This section searches 12 crystals of space group P-3m1 that contain selenium for a volume per atom of 24.15 Å³, within 0.20 Å³. Each candidate is calculated in turn with rVV10 in the unnamed plane-wave code.

The table below lists the known mean atomic mass of each candidate.

```json
[
  {"candidate": "NbSnSe2S2", "mean atomic mass (u)": 72},
  {"candidate": "W2Se3S", "mean atomic mass (u)": 106},
  {"candidate": "ReTeSe", "mean atomic mass (u)": 131},
  {"candidate": "Ga2GeBi2Se7", "mean atomic mass (u)": 99},
  {"candidate": "Hf3Se2S4", "mean atomic mass (u)": 91},
  {"candidate": "PtSnSe4", "mean atomic mass (u)": 105},
  {"candidate": "SnTeSe", "mean atomic mass (u)": 108},
  {"candidate": "Ga2Fe2Se5", "mean atomic mass (u)": 72},
  {"candidate": "WSnSe2S2", "mean atomic mass (u)": 87},
  {"candidate": "VSe2", "mean atomic mass (u)": 70},
  {"candidate": "MoTeSe", "mean atomic mass (u)": 101},
  {"candidate": "MoSeS", "mean atomic mass (u)": 69}
]
```

Among crystals of space group P-3m1 that contain selenium, a higher mean atomic mass mostly goes with a larger volume per atom. The search uses this to pick candidates. The first run is for W2Se3S. It gives 20.65 Å³. The result is too low. So the search turns to a higher mean atomic mass. The choice is ReTeSe, at 131 u. Its result is 24.19 Å³. The result matches the target of 24.15 Å³ within the tolerance. The search ends with this crystal.